The aim here is to find the pressure at which CdPbTeS (P4/mmm) has a lattice parameter c of 5.7902 Å, to within 0.0030 Å, using PBEsol in SIESTA. Runs are only possible at the following settings: 0, 0.5, 1 and 2 GPa.

The first run, at 2 GPa, gives 5.7639 Å.

It is well established that pressure usually shortens the lattice parameters. With the current value too low, the sensible next choice is 0.5 GPa, and it yields 5.8030 Å.

A straight line through the last two runs reaches the target at about 0.99 GPa. The nearest available setting is 1 GPa, which gives 5.7892 Å.

Since this lies within the tolerance, no further runs are needed.